Search for a specified mean nearest-neighbour distance among crystals of four elements

Among 11 crystals of four elements, a crystal with a mean nearest-neighbour distance of 2.42 Å within 0.02 Å is sought. The mean nearest-neighbour distance is obtained for one candidate after another from SevenNet-l3i5 calculations in SevenNet. Each candidate is listed below together with its known mean atomic mass.

| candidate | mean atomic mass (u) |
|---|---|
| MgPbSeS (P4/mmm) | 85.63 |
| Ba3SrZr4O12 (Pm) | 52.82 |
| GaNiCuPd (F-43m) | 74.60 |
| Sc2AlInO6 (R3) | 32.77 |
| Gd8SeS3O8 (P-3m1) | 78.06 |
| NaLaSn2O6 (Amm2) | 49.53 |
| LiTaGeO5 (Pnma) | 42.56 |
| La4Se3SO4 (Cm) | 74.05 |
| BaMgSeO (Pm) | 64.15 |
| MnFe2Ni6Pt3 (Pmm2) | 92.00 |
| KLiTa2O6 (R3) | 50.39 |

Among crystals of four elements, a higher mean atomic mass has in earlier results mostly gone with a larger mean nearest-neighbour distance. The choice of candidates is guided accordingly.

Starting with La4Se3SO4, the calculation yields a mean nearest-neighbour distance of 2.38 Å.

Since the result falls short of the target, the next candidate should have a higher mean atomic mass. This is Gd8SeS3O8 (78.06 u), which gives 2.43 Å.

This crystal matches the target of 2.42 Å within the tolerance. The search ends after two runs.